To determine the share of Cd replaced by Mg that gives CdO (zinc blende) a volume per atom of 15.183 Å³ (within 0.200 Å³), I performed calculations with PBEsol in Quantum ESPRESSO 7.5. Calculations are available only at the following settings: 0, 25, 50, 75 and 100 %.

I started the search at 75 %, where the value comes out as 12.901 Å³.

The result falls short of the target. To learn which way to proceed, I ran a second calculation at 50 %, with the result 13.919 Å³.

On a linear estimate from the last two runs, the target lies at about 19 %. The next run was therefore at 25 %, which is as close as the settings allow, and it gives 15.045 Å³.

This meets the target of 15.183 Å³ within the tolerance, which concludes the search.